### A search among crystals of space group P4/mmm for a given maximum atomic spin moment

We want to find, among 8 crystals of space group P4/mmm, one whose maximum atomic spin moment is 3.1 μB to within 0.1 μB. Each candidate is calculated in turn with WC in GPAW. The geometries were taken from an earlier relaxation with r2SCAN. Earlier calculations already give the density of states near the Fermi level of each candidate, as listed in the table below.

| candidate | DOS within 0.2 eV of the Fermi level (states/eV per atom) |
|---|---|
| SrCaRu2O6 | 0.50 |
| SrYFe2O5 | 0.43 |
| La2AlFeO6 | 0.33 |
| Sr2TaRuO6 | 0.29 |
| Al4CoPtRh2 | 0.47 |
| Ba2NbFeO6 | 0.26 |
| NbFePb2O6 | 0.30 |
| SrLuFe2O5 | 0.44 |

For crystals of space group P4/mmm, earlier results suggest that the density of states near the Fermi level and the maximum atomic spin moment mostly move in opposite directions, so those with a higher density of states near the Fermi level tend to have a smaller maximum atomic spin moment. This guides the choice.

A first calculation for NbFePb2O6 gives a maximum atomic spin moment of 3.3 μB. The target lies below this value. The next crystal should have a higher density of states near the Fermi level, and La2AlFeO6, at 0.33 states/eV per atom, is chosen. Its result is 3.3 μB. Because the result is too high, we choose SrYFe2O5 next, whose density of states near the Fermi level of 0.43 states/eV per atom is higher. Its value is 3.1 μB. That matches the target of 3.1 μB closely enough, and this crystal is the one the search was after.